There are 12 crystals that contain sodium to choose from, and the aim is a Fermi velocity of 5.267 ×10⁵ m/s, within 0.300 ×10⁵ m/s. Each candidate's Fermi velocity is computed separately at the LDA level in GPAW. Earlier calculations give the mean nearest-neighbour distance of each candidate, as listed in the table below.

| candidate | mean nearest-neighbour distance (Å) |
|---|---|
| NaMoO2 (R-3m) | 2.14 |
| NaTiSeS (Pmm2) | 2.43 |
| NaHg2 (P6/mmm) | 2.94 |
| NaBi (P4/mmm) | 3.35 |
| NaTiO2 (R-3m) | 2.10 |
| NaTiS2 (R-3m) | 2.51 |
| Na2H (CdI2 type) | 2.40 |
| NaTiSe2 (R-3m) | 2.64 |
| NaPb (P4/mmm) | 3.32 |
| NaGe2 (CdI2 type) | 2.65 |
| NaSn (P4/mmm) | 3.14 |
| NaTiAsCl (R3m) | 2.60 |

The choice is guided by earlier results for crystals that contain sodium, in which the Fermi velocity is mostly higher where the mean nearest-neighbour distance is larger. We begin with NaBi, which gives 10.569 ×10⁵ m/s. The next candidate, NaGe2, has a smaller mean nearest-neighbour distance, namely 2.65 Å, since the last result was too high. Its value is 5.153 ×10⁵ m/s. This crystal therefore meets the requirement, and the search is complete.